# A crystal with a given elastic constant C13 among crystals that contain antimony

We look among 9 crystals that contain antimony for an elastic constant C13 of 21 GPa within 1 GPa, calculating one candidate after another with rev-vdW-DF2 in CP2K.

Known formation energies of the candidates, from earlier calculations:

| candidate | formation energy (eV/atom) |
|---|---|
| Sb2Te2S (R3m) | -0.1893 |
| BiSbSe3 (R3m) | -0.3037 |
| SnBiSbTe4 (R3m) | -0.2282 |
| ScGe2SbTe5 (R3m) | -0.4222 |
| InBSbN (P3m1) | 0.1417 |
| GeSb2Se4 (R3m) | -0.2489 |
| Ag2PbSbI (P3m1) | -0.1302 |
| CaYSbS (P4/mmm) | -1.6718 |
| ScSbTeSe2 (R3m) | -0.9446 |

Among crystals that contain antimony, a higher formation energy has mostly gone with a higher elastic constant C13 in earlier results, and the choice follows this.

The first run, for Sb2Te2S, gives 31 GPa. Above the target, so a lower formation energy is needed: CaYSbS, at -1.6718 eV/atom, gives 18 GPa. Too low. Next is ScSbTeSe2, whose formation energy is higher (-0.9446 eV/atom). Result: 21 GPa. This crystal is therefore the answer, found after three runs.